To find at which strain along [1-100] under uniaxial stress the band gap of Al2InN3 (P3m1) comes to 0.486 eV, within 0.010 eV, we ran calculations with PBEsol in GPAW. Runs are possible at -3, -2, -1 and 0 % and at no other setting.

The first run, at -3 %, gives 0.398 eV.
The starting setting sat at the edge of what is available, and the value it produced is too low. That leaves only settings on one side. Running -2 % next gives 0.461 eV.
Going the same way, further than before, the run at -1 % gives 0.528 eV.
No available setting meets the tolerance. The target of 0.486 eV lies between the results for the neighbouring settings -2 % and -1 %, but neither result is close enough. The nearer one is -2 %, at 0.461 eV. A straight line between the two results reaches 0.486 eV at about -1.6 %.

The following table gives each run in turn, in the same order as the calculations were done.

| strain (%) | band gap (eV) |
|---|---|
| -3 | 0.398 |
| -2 | 0.461 |
| -1 | 0.528 |